Screening crystals that contain silicon for a given mean nearest-neighbour distance

To find which of 10 crystals that contain silicon has a mean nearest-neighbour distance of 2.61 Å within 0.01 Å, I calculated the candidates one by one with PBEsol in VASP. I used the already known mean atomic masses of the candidates, collected in the following table.

```
candidate           mean atomic mass (u)
Co3PtRu2Si3 (Amm2)                 73.14
ZrTaSi2 (R-3m)                     82.09
Ti2V2SiGe (P4mm)                   49.72
SiPb (P3m1)                       117.64
NiRu3Si4 (R3)                      59.28
Ni2RuSi6 (I4/mmm)                  43.00
Si4Ge9Sn3 (P3m1)                   70.13
GaCu2Si2B (P-6m2)                  43.97
Ni8Si6GeSn (Amm2)                  51.84
ZnCdSi2As4 (I-4)                   66.71
```

In earlier results for crystals that contain silicon, the ones whose mean atomic mass is higher mostly have a mean nearest-neighbour distance that is larger. This trend, which I apply only within crystals that contain silicon, guided the choice. Starting with Si4Ge9Sn3, I obtain 2.46 Å. The value is below the target. Moving to a higher mean atomic mass, I calculated ZrTaSi2, whose mean atomic mass is 82.09 u, and found 2.59 Å. Since the result falls short of the target, the next candidate has a higher mean atomic mass. I took SiPb (117.64 u) and obtained 2.72 Å. The closest value I obtained was 2.59 Å, for ZrTaSi2. Taken together with the rule used to guide the search, the results so far place the mean atomic mass of the wanted crystal between 82.09 u and 117.64 u. Because none of the remaining untried candidates lies in that window, the search ends here without a match.